Exercise: at which pressure does the lattice parameter c of ZrH2 (I4/mmm) reach 4.246 Å, within 0.009 Å? We answer this with PBEsol calculations in VASP 6.6.1. Consider only 0, 4, 8 and 12 GPa, since runs at any other setting are not possible here.

The run at 12 GPa returns 4.135 Å.

With the value too low, the next setting is chosen on the side indicated by the fact that pressure usually shortens the lattice parameters. This is 4 GPa, and the result is 4.247 Å. Since this agrees with the target 4.246 Å within the tolerance, the search stops here.